Screening gallium-doped crystals for a target substitution energy

Which of 12 gallium-doped crystals has a substitution energy of 0.491 eV, within 0.040 eV? The candidates were calculated one at a time with PBE in GPAW to answer this.

For each candidate, the change in volume per atom is already known from previous calculations and is shown below.

\begin{tabular}{lrrr}
\hline
candidate & crystal structure & defect & change in volume (\%) \\
\hline
MgZnSe2 & R-3m & Ga-doped, cell of 28 atoms & 0.70 \\
Ge5Sn & P3m1 & Ga-doped, cell of 24 atoms & -2.08 \\
Si7Ge & Pm & Ga-doped, cell of 32 atoms & 0.48 \\
Co3IrSi4 & R3 & Ga-doped, cell of 32 atoms & 0.81 \\
Ge2SnTeSe2 & P3m1 & Ga-doped, cell of 24 atoms & -2.15 \\
Ge2SnTe2Se & P3m1 & Ga-doped, cell of 24 atoms & -0.58 \\
AuPtSn4 & R-3m & Ga-doped, cell of 24 atoms & -1.45 \\
WMoSi4 & P2 & Ga-doped, cell of 36 atoms & 0.58 \\
Si2Ge5Sn & P3m1 & Ga-doped, cell of 32 atoms & -1.62 \\
AlCuS2 & I-42d & Ga-doped, cell of 32 atoms & 0.36 \\
V3Al & Pm-3n & Ga-doped, cell of 32 atoms & -0.14 \\
GeSiC2 & R3m & Ga-doped, cell of 28 atoms & 1.07 \\
\hline
\end{tabular}

For gallium-doped crystals, previous results indicate that the substitution energy is mostly higher when the change in volume per atom is larger, and the search made use of this.

Starting with Ga-doped AuPtSn4, the calculation yields -0.267 eV.

Being too low, the result leads to Ga-doped Co3IrSi4, a candidate with a larger change in volume per atom of 0.81 %. Its calculation gives 0.484 eV.

This is the crystal the search was looking for, so no further candidates were examined.